## A target effective electron mass among crystals of space group R3m

Which of 11 crystals of space group R3m comes to an effective electron mass of 0.23 mₑ, within 0.03 mₑ, is found by calculating the candidates one after another with LDA in VASP 6.6.1. These calculations start from structures that had already been relaxed, using r2SCAN rather than the method applied here. Previous calculations have established the band gap of every candidate. These values are collected in the following table.

```
candidate	band gap (eV)
ZrSiC2	0.944
Si2GeN4	2.509
AlGa4As5	0.472
ZnAlAsS	1.108
MgInAsSe	0.429
ScGe3H3O6	1.845
B5As2P3	0.960
ZnSiN2	0.846
ScGe3H3S6	1.134
KLiTa2O6	1.966
B2PN	0.306
```

For crystals of space group R3m, earlier results suggest a useful rule: where the band gap is larger, the effective electron mass is mostly larger too. This helps decide which candidate to try. The calculation for AlGa4As5, the first candidate, gives 0.03 mₑ. Since the value falls short, the search moves to ZnSiN2, whose band gap of 0.846 eV is larger. It gives 0.25 mₑ. The value now falls within the accepted range around the target, so this is the crystal the search was after.